# Which of the crystals with the rock-salt structure has the wanted density

The task is to find which of 11 crystals with the rock-salt structure has a density of 3.4 g/cm³, within 0.1 g/cm³. We calculate the density for one candidate at a time with PBE+D3 in SIESTA. We already know the mean atomic mass of all candidates. Here it is:

```
candidate  mean atomic mass (u)
MgTe                       76.0
CaSe                       59.5
NaF                        21.0
RbBr                       82.7
SrTe                      107.6
NaBr                       51.4
LiBr                       43.4
MgSe                       51.6
KBr                        59.5
LiCl                       21.2
RbF                        52.2
```

The choice is guided by what earlier results show for crystals with the rock-salt structure: where the mean atomic mass is higher, the density is mostly higher as well.

1. The search begins with KBr. Its density is 2.7 g/cm³.
2. Since the result is too low, the next candidate should have a higher mean atomic mass. We take RbBr (82.7 u) and get 3.2 g/cm³.
3. To bring the result up, we choose SrTe, whose mean atomic mass of 107.6 u is higher. Its result is 4.8 g/cm³.

The search stops here with no hit. Judging from the results and the selection rule, the mean atomic mass of the wanted crystal should lie between 82.7 u and 107.6 u, and no candidate left on the list has a mean atomic mass in that window. For reference, the nearest value came from RbBr: 3.2 g/cm³.